We search 16 films with (100) faces for an ionisation energy of 5.308 eV, within 0.100 eV, running PBEsol in GPAW on a single candidate at each step. A relaxation with r2SCAN precedes these calculations and supplies the crystal structures. The following table lists the band gap for each candidate, taken from earlier calculations.

\begin{tabular}{lrrr}
\hline
candidate & crystal structure & film & band gap (eV) \\
\hline
GaAlAs2(100) & Pmn2\_1 & 8.0 Å & 1.1 \\
KCdSb(100) & P4/nmm & 14.4 Å & 0.3 \\
SiO2(100) & rutile & 6.3 Å & 4.7 \\
Ga2InAs2P(100) & Imm2 & 4.1 Å & 1.8 \\
HfSnO4(100) & P2\_1/m & 11.3 Å & 2.0 \\
CsCSN(100) & Pnma & 15.9 Å & 4.2 \\
CaSO4(100) & Cmcm & 10.5 Å & 5.6 \\
Cd2TeSe(100) & P4/nmm & 8.3 Å & 1.0 \\
Sn3TeSe2(100) & Immm & 4.4 Å & 0.8 \\
CdSeO4(100) & Pmn2\_1 & 9.9 Å & 2.1 \\
RbAuI3(100) & C2/m & 11.7 Å & 0.7 \\
NaNO2(100) & Imm2 & 7.1 Å & 2.4 \\
ZrSO(100) & P4/nmm & 9.0 Å & 1.5 \\
AlInAsP(100) & Pmn2\_1 & 6.1 Å & 0.7 \\
Cd3TeSeS(100) & Imm2 & 8.7 Å & 1.2 \\
Si2Sn(100) & I-4m2 & 8.2 Å, H-capped & 0.8 \\
\hline
\end{tabular}

For films with (100) faces, earlier results indicate that the band gap and the ionisation energy mostly rise together. The search therefore picks candidates by their band gap. First, we calculate KCdSb(100) and obtain 3.195 eV. Too low, so we turn to NaNO2(100), whose band gap of 2.4 eV is larger. It gives 5.512 eV. We next calculate CdSeO4(100), whose band gap of 2.1 eV lies nearest to the estimate of about 2.2 eV from a straight line through the last two results. It gives 7.752 eV. For CdSeO4(100), the rule of thumb fails: the result moves away from the target. The band gap is therefore only a rough guide, and we keep searching. Since the value is too high, the next choice is AlInAsP(100), with a smaller band gap of 0.7 eV. The calculation returns 5.340 eV. The search therefore ends with this crystal as the one sought.